The question was which of 12 films with (11-20) faces that contain sulfur had an ionisation energy of 6.3 eV, within 0.1 eV. We calculated the ionisation energy one candidate at a time, with PBEsol in VASP 6.6.1. From earlier calculations we already had the band gap of each candidate, listed below.

```
candidate          crystal structure   film  band gap (eV)
MgZnSeS(11-20)                  P3m1  6.0 Å            2.7
BaS(11-20)                 NiAs type  6.6 Å            1.5
MnZnS2(11-20)                   P3m1  3.8 Å            0.9
Sn2SeS(11-20)                   R-3m  4.1 Å            1.2
Cd2HgTeS2(11-20)                P3m1  8.6 Å            1.1
Cd4HgSe4S(11-20)                 R3m  6.4 Å            1.3
YCuSO(11-20)                     R3m  5.7 Å            1.5
Mg3HgSe2S2(11-20)               P3m1  8.3 Å            2.0
MgCdS2(11-20)                   P3m1  6.1 Å            2.6
Zn3Cd2SeS4(11-20)                R3m  5.9 Å            2.0
MgZn2CdS4(11-20)                P3m1  3.9 Å            2.9
Zn4TeS3(11-20)                  P3m1  5.9 Å            2.2
```

The choice was guided by earlier results for films with (11-20) faces that contain sulfur, where those with a larger band gap mostly also had a higher ionisation energy.

We started with YCuSO(11-20), which gave 3.9 eV. To bring the value up, the next pick had a larger band gap. It was MgZn2CdS4(11-20), whose band gap was 2.9 eV, and the result was 6.3 eV. So this was the crystal we had been looking for.